The goal was to find, among 8 crystals that contain indium, a crystal with a density of 5.34 g/cm³, give or take 0.30 g/cm³. Candidates were calculated one by one with PET-OMat-S in UPET. The table gives the mean atomic mass of each candidate, known in advance.

\begin{tabular}{lrr}
\hline
candidate & structure & mean atomic mass (u) \\
\hline
GaIn2N3 & I-4m2 & 56.9 \\
Al2GaInP4 & P-4m2 & 45.3 \\
YSc2In2N5 & I4mm & 47.8 \\
InNiAu2 & P4/mmm & 141.9 \\
In4Se3S & Pm-3m & 91.0 \\
In2Ni3Sb2 & C2/m & 92.7 \\
InCl & rock salt & 75.1 \\
Lu3InN & Pm-3m & 130.7 \\
\hline
\end{tabular}

Earlier results for crystals that contain indium showed that those with a higher mean atomic mass mostly had a higher density, and this guided the choice.

The first candidate was InCl, with a density of 3.69 g/cm³. Since the value was below the target, In2Ni3Sb2 was tried next, with a higher mean atomic mass of 92.7 u. The result was 8.45 g/cm³. According to a linear estimate, the target corresponded to a mean atomic mass of about 81.2 u. The best match left was In4Se3S, at 91.0 u, giving 5.97 g/cm³. Here the trail went cold. The wanted crystal, going by the results and the rule that had shaped the search, needed a mean atomic mass between 75.1 u and 91.0 u. Every candidate still waiting to be tried fell outside those bounds. Of all the crystals computed, In4Se3S's value of 5.97 g/cm³ had been the closest.